# Setting the isotropic strain to reach a target volume per atom in Si (diamond)

The aim was a volume per atom of 21.2 Å³ for Si (diamond), within 0.2 Å³, by varying the isotropic strain. Calculations used PBE in the unnamed code. Only -3, -2, -1, 0, +1, +2 and +3 % are available as settings for the runs.

At -2 %, the result is 19.3 Å³. The current result is too low. Because a stretched lattice has more volume per atom, the search moved to +1 %, which gave 21.1 Å³. The target was 21.2 Å³, and this result is within the tolerance. The search ended after two runs.